# Which of the crystals that contain yttrium has the wanted mean nearest-neighbour distance

Here are 11 crystals that contain yttrium. We want one whose mean nearest-neighbour distance comes to 2.53 Å, within 0.03 Å. Candidates are calculated one after another with SevenNet-l3i5 in SevenNet.

We already know the mean atomic mass of all candidates. Here it is:

| candidate | structure | mean atomic mass (u) |
|---|---|---|
| LaYTa2O8 | C2 | 59.8 |
| YScAl2O6 | I-42m | 28.4 |
| Y2ScAlO6 | R3 | 34.6 |
| YTiO3 | cubic perovskite | 37.0 |
| YRu2Si2 | I4/mmm | 69.4 |
| YSc2Ga2N5 | I-4m2 | 38.8 |
| Y4PTe3 | Pm-3m | 96.2 |
| YRh5 | P6/mmm | 100.6 |
| YScIn2N4 | P-1 | 52.4 |
| Y2TaNbO8 | C2 | 48.3 |
| YTi3O6 | R3 | 32.9 |

Earlier results for crystals that contain yttrium show a pattern. Those with a higher mean atomic mass mostly have a larger mean nearest-neighbour distance. That helps steer the search.

1. The search opens with Y2ScAlO6. Its mean nearest-neighbour distance is 2.03 Å.
2. The result falls short. We turn to a crystal with a higher mean atomic mass: YRu2Si2, at 69.4 u. Its result is 2.54 Å.

The result for YRu2Si2 is 2.54 Å, which meets the target of 2.53 Å. The search needed two runs.